Given 14 crystals of three elements, we look for one whose effective hole mass equals 0.513 mₑ within 0.100 mₑ, calculating candidates one by one with PBEsol in VASP 6.6.1.

The table lists the band gap of every candidate, taken from earlier calculations.

\begin{tabular}{lr}
\hline
candidate & band gap (eV) \\
\hline
Na4SnO3 (Cc) & 1.828 \\
LaTlS2 (R-3m) & 1.838 \\
Zn2SiO4 (I-42d) & 2.715 \\
ZnPb2Se3 (P3m1) & 0.571 \\
Ga5In3N8 (Pm) & 0.761 \\
TiSi3O8 (Cmmm) & 1.707 \\
Al2Ga3P5 (R3m) & 1.374 \\
Rb4HCl3 (Imma) & 3.311 \\
CaTa2O6 (P-31m) & 4.157 \\
AlAgCl4 (P-42c) & 3.408 \\
Cd5HgTe6 (Cm) & 0.369 \\
Be2SeS (I-42d) & 2.607 \\
MgHg2S3 (I-4m2) & 0.474 \\
ZrSi2O6 (C2) & 5.181 \\
\hline
\end{tabular}

Among crystals of three elements, a larger band gap mostly goes with a larger effective hole mass, according to earlier results. The search uses this rule. We begin with CaTa2O6 and obtain 2.022 mₑ. The result exceeds the target. We therefore choose Be2SeS, whose band gap is smaller (2.607 eV), and obtain 0.531 mₑ. The condition is satisfied, and the search is complete after two runs.